Setting the mean nearest-neighbour distance of GaAlP2 (P3m1) with the pressure: a worked example

We want the mean nearest-neighbour distance of GaAlP2 (P3m1) to equal 2.3821 Å, within 0.0009 Å. The setting we vary is the pressure. Each run is a PET-OMat-S calculation in UPET. Only the following settings can be chosen for a run: 0, 0.5, 1 and 2 GPa.

We begin at 2 GPa. The first run gives 2.3636 Å. The current value is too low. Here the physics helps, since pressure usually brings the atoms closer together. The next setting is therefore 0.5 GPa. It gives 2.3776 Å. A straight line through the two latest points crosses the target at roughly 0.02 GPa. So we go to 0 GPa, the nearest setting. This gives 2.3825 Å. That is what we wanted. The target of 2.3821 Å is reached within the tolerance, and the search ends after three runs.